Among 12 crystals of space group Cm, a crystal with a mean nearest-neighbour distance of 2.0653 Å within 0.0400 Å is sought. The candidates are calculated one after another with MACE-MPA-0 in MACE.

For all candidates the mean atomic mass is available beforehand, as given below.

```
candidate      mean atomic mass (u)
InCd2AgSe4                     95.4
ScBAs2                         51.4
Al2B3N5                        15.6
BaSrSb2O6                      56.4
Sc3InO6                        34.6
Ta3Se3S                       116.0
Bi2Sb2Te4SeS                  128.3
Zr2V2SeS7                      49.0
Mg2Ge2Te3Se2S                  76.7
Ga4TeSeS2                      68.7
ScBN2                          20.9
Cu2HgPbSeS3                    88.8
```

Among crystals of space group Cm, a higher mean atomic mass has been found in earlier results to go mostly with a larger mean nearest-neighbour distance, and the selection was guided accordingly. Calculation of ScBAs2 as the first candidate yields 2.2230 Å. This result is too high, so a crystal with a lower mean atomic mass is taken next: Sc3InO6, with a mean atomic mass of 34.6 u. It gives 2.0608 Å. This crystal is therefore the one that was sought, and the search was concluded after two runs.